### Finding the biaxial strain in the (100) plane that gives Zr3HfO8 (C222) a desired maximum zone-centre phonon frequency without LO shift

This section seeks the biaxial strain in the (100) plane at which Zr3HfO8 (C222) attains a maximum zone-centre phonon frequency without LO shift of 814.0 cm⁻¹, to within 1.0 cm⁻¹, using LDA as implemented in VASP 6.6.1. Calculations are available only at -1.5, 0, +1.5 and +3 %, so the answer can be given only in terms of these settings.

The first run, at 0 %, gives 807.7 cm⁻¹. With the value too low and only one point available, it is unclear which way the setting should move, so a further run is made at +3 %, where the result is 793.4 cm⁻¹.

A linear estimate from the two latest runs gives about −1.3 % for the target, and the nearest available setting, −1.5 %, produces 813.6 cm⁻¹. With this value inside the tolerance, the search is complete, having taken three runs in total.